This section seeks, among 13 crystals that contain cadmium, one whose band gap is 1.328 eV within 0.050 eV. Each candidate is calculated in turn with HSE06 in PySCF 2.15.1. Relaxed structures were taken from a prior step with PBE. Already known for all candidates, the mean atomic mass is collected in the table below.

| candidate | structure | mean atomic mass (u) |
|---|---|---|
| CdS | rock salt | 72 |
| Cd4Te2SeS | P3m1 | 102 |
| Cd3HgS4 | Pm | 83 |
| ZnCdHgSe3 | P3m1 | 103 |
| Cd3HgSeS3 | Pm | 89 |
| HgCdSe2 | P3m1 | 118 |
| Cd2PCl | P3m1 | 73 |
| ZnCdSe2 | P-4m2 | 84 |
| Cd3HgSeS3 | P3m1 | 89 |
| CdHgS2 | P3m1 | 94 |
| Cd2Hg2Te3Se | Cm | 136 |
| CdF2 | fluorite | 50 |
| Cd2TeS | P3m1 | 96 |

Within crystals that contain cadmium, earlier results show that the band gap is mostly smaller where the mean atomic mass is higher. This tendency guides the selection.

Starting with Cd4Te2SeS, the calculation gives 0.654 eV.

The result is too low, so the next candidate should have a lower mean atomic mass: Cd3HgSeS3 (Pm), at 89 u, which gives 1.142 eV.

According to a linear estimate from the last two results, the target lies at a mean atomic mass of about 84 u. Among those left, ZnCdSe2 is nearest (84 u) and gives 1.378 eV.

Here the tolerance is met, and this crystal is the one that was looked for.